To find a crystal with a Debye temperature of 173.08 K (tolerance 10.00 K) among 9 crystals that contain indium, we calculated candidates individually with MACE-MPA-0 in MACE 0.3.16. Values of the mean nearest-neighbour distance from earlier calculations are available for all candidates and are collected in the table below.

| candidate | mean nearest-neighbour distance (Å) |
|---|---|
| GaInO3 (R32) | 2.051 |
| InBSbAs (R3m) | 2.275 |
| Li2GaInO4 (C2/m) | 2.067 |
| AlGaIn6Te7S (Cm) | 2.811 |
| GaIn3Pt2 (P-4m2) | 2.746 |
| Sc3Ga2InN6 (R3) | 2.030 |
| AlIn2BSb4 (P-4m2) | 2.623 |
| In3Ag3Sb2 (Pmm2) | 2.839 |
| InN (rock salt) | 2.347 |

Earlier results for crystals that contain indium show that those with a larger mean nearest-neighbour distance mostly have a lower Debye temperature, and this trend guided the choice of candidates.

1. The first candidate, Sc3Ga2InN6, gives a Debye temperature of 440.00 K.
2. With the value above the target, we turned to AlIn2BSb4, whose mean nearest-neighbour distance is larger at 2.623 Å, giving 201.91 K.
3. Following the linear estimate of about 2.695 Å for the mean nearest-neighbour distance, the next candidate was GaIn3Pt2 (2.746 Å), which yields 176.86 K.

With this result within the tolerance, the crystal meets the target of 173.08 K, and no further candidates were examined.